# Surface energy of Ti3Se4 (P6_3/m) as a function of thickness of a film with (0001) faces

For Ti3Se4 (P6_3/m), the thickness of a film with (0001) faces is varied until the surface energy is within 0.020 J/m² of 0.419 J/m². The runs use PBE in GPAW 26.7.0. The available settings are limited to 3.6, 5.3, 7.1 and 8.9 Å.

At 5.3 Å, the first calculation gives 0.724 J/m².
This is above the target, and one run does not show which direction lowers it, so a second run is made at 3.6 Å. It gives 0.409 J/m².
The value falls inside the tolerance, which ends the search.